Finding the pressure at which AlCoAg2 (P3m1) reaches a target lattice parameter a

For AlCoAg2 (P3m1), the aim is to find the pressure at which the lattice parameter a comes to 2.7206 Å, within 0.0040 Å, using PBEsol calculations in GPAW 26.7.0. Only the settings 0, 5, 10 and 15 GPa were available for the runs.

The first run, at 0 GPa, gives 2.8032 Å. It is known that pressure usually shortens the lattice parameters. With the present value too high, the next run therefore uses 5 GPa, which yields 2.7709 Å. The last two runs, joined by a straight line, place the target at about 12.8 GPa. At 15 GPa, the nearest setting to that, the result is 2.7193 Å. With this value inside the tolerance, the search is complete after three runs.